For CuAgCl2 (P3m1), the band gap depends on the biaxial strain in the (0001) plane. The search seeks a band gap of 2.704 eV, within 0.005 eV. The calculations use VASP 6.6.1 with PBE0. Structure relaxation was done earlier, with PBE. Runs can be made at -2.4, -1.2, 0, +1.2 and +2.4 % only.

The first run, at 0 %, gives 2.754 eV. This lies above the target. To find the direction, a run at -1.2 % follows. It yields 2.731 eV.

By a linear estimate, the target lies at about -2.6 %. The run is made at -2.4 %, the nearest possible setting. It yields 2.706 eV. The result lies within the tolerance. No further runs were needed.

The following table summarizes the runs. Their order is the order in which they were made.

| strain (%) | band gap (eV) |
|---|---|
| 0 | 2.754 |
| -1.2 | 2.731 |
| -2.4 | 2.706 |